Which of 10 films that contain antimony has an ionisation energy of 4.51 eV, within 0.07 eV? We calculate the ionisation energy with PBE in VASP, one candidate at a time. The table lists the band gap of every candidate, taken from earlier calculations.

| candidate | crystal structure | film | band gap (eV) |
|---|---|---|---|
| Al2Ga2SbAs3(11-20) | R3m | 4.1 Å | 1.7 |
| CdSnSbP(11-20) | R3m | 8.7 Å | 0.5 |
| GaIn4Sb3As2(11-20) | R3m | 4.5 Å | 1.2 |
| BiSb(11-20) | R3m | 11.2 Å | 0.1 |
| Na3Sb(0001) | P6_3/mmc | 9.5 Å | 0.6 |
| InSb(10-10) | wurtzite | 16.1 Å | 0.3 |
| GaIn4Sb5(11-20) | R3m | 4.6 Å | 1.0 |
| Ba3Cd2Sb4(010) | C2/m | 4.9 Å | 0.5 |
| GaBSb2(11-20) | R3m | 8.1 Å | 0.3 |
| SrTiNi2Sb2(11-20) | R3m | 8.6 Å | 0.2 |

Among films that contain antimony, a larger band gap mostly goes with a higher ionisation energy, according to earlier results. This guides our next pick.

For BiSb(11-20), our first candidate, the ionisation energy is 4.41 eV.

That is too low, so we turn to a crystal with a larger band gap: SrTiNi2Sb2(11-20), with 0.2 eV. It gives 3.72 eV.

Against the rule of thumb, SrTiNi2Sb2(11-20) leaves us further from the target, which shows the limits of the band gap as a guide. We need a higher value, so we choose CdSnSbP(11-20), with a larger band gap of 0.5 eV. Its result is 4.87 eV.

The value is too high. Next comes InSb(10-10), whose band gap of 0.3 eV is smaller, and it gives 4.52 eV.

InSb(10-10) gives 4.52 eV, which meets the target of 4.51 eV.